Searching for a wanted Debye temperature across crystals that contain bismuth

Here we search among 10 crystals that contain bismuth for a Debye temperature of 332 K. A result within 7 K counts as a match. We calculate the candidates one after another with SevenNet-l3i5 in SevenNet.

The following table gives the mean atomic mass of each candidate. These values are known before the search begins.

```
candidate                  mean atomic mass (u)
Ba2PbBiO6 (C2/m)                          78.68
ScFeBi2O6 (R3)                            61.48
GaBiO3 (P6_3/mmc)                         65.34
NaAgBi2O6 (R3)                            64.48
Al3BiO6 (Pm)                              38.59
PbBiO3 (cubic perovskite)                 92.84
Pd3Bi2Te2 (R-3m)                         141.77
Bi8TeSe3O8 (C2/m)                        108.22
Ca2TaBiO6 (P2_1/c)                        56.61
GdBi (rock salt)                         183.12
```

Let us use what is already known about crystals that contain bismuth. For these crystals, earlier results show that a higher mean atomic mass mostly comes with a lower Debye temperature, and this helps us decide which candidate to try.

The first candidate is ScFeBi2O6. Its Debye temperature comes out as 343 K.

The result is above the target. Moving to a higher mean atomic mass leads to GaBiO3, whose mean atomic mass is 65.34 u. The calculation gives 334 K.

This matches the target of 332 K, so this crystal is the one we were looking for. The search took two runs.